At which pressure does the volume per atom of GaAs (Pa-3) equal 20.26 Å³, within 0.09 Å³? Calculations with GFN1-xTB in tblite settle it. Settings are fixed in advance. They are 0, 1.5, 3 and 6 GPa, and runs are possible at these only.

The opening run uses 0 GPa. It yields 22.08 Å³. The value so far is too high. It is known that pressure lowers the volume per atom. The next setting is therefore 3 GPa. It gives 21.04 Å³. A linear estimate from the last two runs points to about 5.2 GPa. The closest setting that can be used is 6 GPa. The result there is 20.23 Å³. The result meets the target of 20.26 Å³ within the tolerance. The search stops after three runs.